A target formation energy among crystals of space group I4/mcm

Here we search 13 crystals of space group I4/mcm for one whose formation energy comes to -3.191 eV/atom within 0.100 eV/atom. Calculations with LDA in the unnamed plane-wave code are run for one candidate at a time.

Here are the candidates with their mean atomic mass, which is known in advance.

| candidate | mean atomic mass (u) |
|---|---|
| Ba3TiO5 | 60.0 |
| Hf2Ir | 183.1 |
| Al3Mo5 | 70.1 |
| Li2Au | 70.3 |
| Cd2Au | 140.6 |
| EuTiO3 | 49.6 |
| Mo5Si3 | 70.5 |
| Mo5Ge3 | 87.2 |
| Ba3VO5 | 60.3 |
| Na2Au | 81.0 |
| Ba3GeO5 | 62.7 |
| AuPb2 | 203.8 |
| Ba3HfO5 | 74.5 |

Among crystals of space group I4/mcm, earlier results show that the formation energy is mostly higher when the mean atomic mass is higher. This guided which candidate we tried.

We begin the search with Cd2Au and obtain a formation energy of -0.115 eV/atom. The result is above the target. Following the rule of thumb, we turn to a lower mean atomic mass and try Ba3TiO5 (60.0 u), which gives -3.240 eV/atom. This crystal is therefore the one we set out to find, with -3.191 eV/atom as the target, and no further candidates needed checking.